The aim here is to identify, among 10 crystals of three elements, a crystal whose formation energy equals -2.164 eV/atom within 0.080 eV/atom. Candidates are calculated one after another with PBE in VASP 6.6.1.

The table below gives the mean atomic mass of every candidate, which is known in advance.

| candidate | mean atomic mass (u) |
|---|---|
| ErIn2Ni9 (P4/mbm) | 77.09 |
| Ti6CN5 (C2/m) | 30.77 |
| CaV2O6 (C2/m) | 26.44 |
| TaNb2Ru3 (P4/mmm) | 111.66 |
| Ho2Ga10Co (I4/mmm) | 83.54 |
| Nb2V3Mo3 (Pmm2) | 78.31 |
| SiGeO4 (Cc) | 27.45 |
| ZrAlCo (Amm2) | 59.05 |
| LiAg5F6 (P-3m1) | 55.02 |
| SmTiCo11 (Imm2) | 65.11 |

For crystals of three elements, earlier results suggest that a higher mean atomic mass usually accompanies a higher formation energy, and the candidates are chosen with this in mind.

The first candidate is Ti6CN5, for which the formation energy comes out as -1.614 eV/atom. This result is too high, so a crystal with a lower mean atomic mass is taken next: CaV2O6, with a mean atomic mass of 26.44 u. It gives -2.641 eV/atom. Since the value falls short of the target, the next candidate should have a higher mean atomic mass. The choice falls on SiGeO4 (27.45 u), which gives -2.192 eV/atom. This identifies the crystal sought, and the search concludes after three runs.